Screening of crystals with the rock-salt structure for net spin moment per atom

The objective is to find, among 11 crystals with the rock-salt structure, a crystal whose net spin moment per atom is 2.15 μB within 0.05 μB. Each candidate is calculated separately with LDA (VWN) in FLEUR. The geometries were taken from an earlier relaxation with PBE. For each candidate, the density of states near the Fermi level is already known from previous calculations and is listed below.

| candidate | DOS within 0.2 eV of the Fermi level (states/eV per atom) |
|---|---|
| MnO | 0.54 |
| MnSe | 0.60 |
| MnS | 0.61 |
| NiO | 0.99 |
| CoO | 2.02 |
| FeO | 0.70 |
| NdTe | 8.16 |
| CrN | 1.31 |
| NdSe | 5.91 |
| NdS | 5.81 |
| MnTe | 0.76 |

Within crystals with the rock-salt structure, earlier results show a smaller net spin moment per atom for most of those with a higher density of states near the Fermi level. This serves as a guide in choosing among the candidates. The first candidate is NiO, whose net spin moment per atom comes out as 0.00 μB. To raise the result, the next crystal has a lower density of states near the Fermi level: MnO, at 0.54 states/eV per atom. Its calculation gives 2.31 μB. To lower the result, the next crystal has a higher density of states near the Fermi level: MnTe, at 0.76 states/eV per atom. Its calculation gives 2.20 μB. This crystal meets the target of 2.15 μB within the tolerance and is the one sought.